The task here is to pick out, from 13 crystals that contain gallium, one with an effective electron mass of 0.18 mₑ to within 0.01 mₑ. The effective electron mass is calculated one crystal after another, using LDA in GPAW 26.7.0.

Earlier calculations give the band gap of every candidate, listed below.

```
candidate   structure  band gap (eV)
Li3Al2GaO6         Cm          1.442
AlGaInAs3          Cm          0.564
Ga2HgSe4          I-4          0.903
GaInS3            R3c          0.374
GaInP2         Pmc2_1          0.980
Ga2Cu2Se3S         C2          0.376
AlGaO3            R32          4.128
GaN          wurtzite          2.007
Al3Ga4As7          Cm          1.059
GaAl3As4        P-43m          1.074
AlGa4As5           Cm          0.744
GaSe              R3m          0.745
NbGaO4           P2/c          3.196
```

Past results on crystals that contain gallium point one way. A larger band gap usually comes with a larger effective electron mass, and that helps decide what to try.

First candidate: Ga2Cu2Se3S. Its effective electron mass comes out at 0.06 mₑ.

That's too low, so next is a crystal with a larger band gap: Ga2HgSe4, at 0.903 eV. It gives 0.10 mₑ.

A straight line through the last two results puts the target at a band gap of about 1.957 eV. Among the remaining candidates, GaN comes nearest, at 2.007 eV. It gives 0.18 mₑ.

This crystal fits the target of 0.18 mₑ. The search ends here.